Strain along [0001] under uniaxial stress as a means of setting the maximum zone-centre phonon frequency without LO shift of CdSe (wurtzite)

The aim is to find the strain along [0001] under uniaxial stress at which CdSe (wurtzite) has a maximum zone-centre phonon frequency without LO shift of 185.15 cm⁻¹, to within 0.40 cm⁻¹. Calculations were carried out with optB88-vdW in SIESTA. The setting may take the values -3, -1.5, 0, +1.5 and +3 % and no others.

Starting at 0 %, the calculation returns 180.93 cm⁻¹. The value is too low. To establish which way to move, a further run is made at +1.5 %, with the result 179.49 cm⁻¹. According to a straight line through the last two values, the target should be met at roughly -4.4 %. The run at -3 %, the nearest setting available, gives 186.42 cm⁻¹. A straight line through the last two runs reaches the target at about -2.2 %. The nearest available setting, -1.5 %, gives 185.36 cm⁻¹. The search ends at -1.5 %, where the value of 185.36 cm⁻¹ meets the target. In total, four runs were needed.